To find the strain along [111] under uniaxial stress that brings the mean nearest-neighbour distance of Sn (diamond) to 2.854 Å (tolerance 0.001 Å), we ran a series of PET-MAD-S 1.6 calculations in UPET. Only the settings -1.5, 0, +1.5 and +3 % are accessible in the present set of runs.

Starting from 0 %, we obtain 2.850 Å.

At this stage the result was too low. It is known that stretching a crystal usually moves its atoms apart, so +3 % was chosen next, giving 2.858 Å.

The linear estimate from the last two runs is about +1.5 %. Choosing the nearest setting, +1.5 %, gives 2.854 Å.

The result agrees with the target of 2.854 Å within the tolerance, so the search stopped here.